## Worked exercise: searching crystals that contain boron for a given formation energy

The task is to find, among 9 crystals that contain boron, a crystal with a formation energy of 0.303 eV/atom, within 0.040 eV/atom. The formation energy is computed for one candidate after another, using LDA in CP2K. We already know the volume per atom for every candidate from earlier calculations. They are collected in the following table.

| candidate | structure | volume per atom (Å³) |
|---|---|---|
| Al2BN3 | P3m1 | 8.71 |
| InB2P3 | Cmcm | 17.95 |
| AlB3As2N2 | Imm2 | 14.54 |
| Ni6BC2 | P-62m | 8.25 |
| InBAsP | Ima2 | 18.38 |
| Ti5NiSi2B | Amm2 | 13.09 |
| Ga3BP3N | Cm | 15.38 |
| InBAs2 | P3m1 | 19.81 |
| AlB2P3 | Cmcm | 17.20 |

Earlier results give us a guide for crystals that contain boron. The volume per atom and the formation energy mostly rise together in them. So a larger volume per atom points to a higher formation energy.

Step 1: calculate Ni6BC2. The result is 0.097 eV/atom.

This is too low. So we choose a crystal with a larger volume per atom: Al2BN3, with 8.71 Å³. It gives -1.432 eV/atom.

For Al2BN3, the value went the wrong way. So the volume per atom does not fully determine the outcome. The search goes on. We are below the target. We therefore move to a larger volume per atom. The candidate InBAs2 has 19.81 Å³ and gives 0.279 eV/atom.

This lies within the tolerance. The search therefore stops at this crystal.